The task is to find the biaxial strain in the (100) plane that brings the volume per atom of FeCoNiPd (Pmmm) to 12.15 Å³, within 0.01 Å³. Each run uses CHGNet 0.3.0 in the chgnet package. Only the settings -3, -1.5, 0, +1.5 and +3 % are available for this search.

The search begins at 0 %, which yields 12.27 Å³.

The value so far is too high. Since stretching a crystal usually gives it more volume, the search moves to -1.5 %, which gives 12.21 Å³.

A linear estimate from the last two runs puts the target near -3.0 %. The run at -3 %, the closest setting available, gives 12.15 Å³.

The value falls within the tolerance of the target, which ends the search.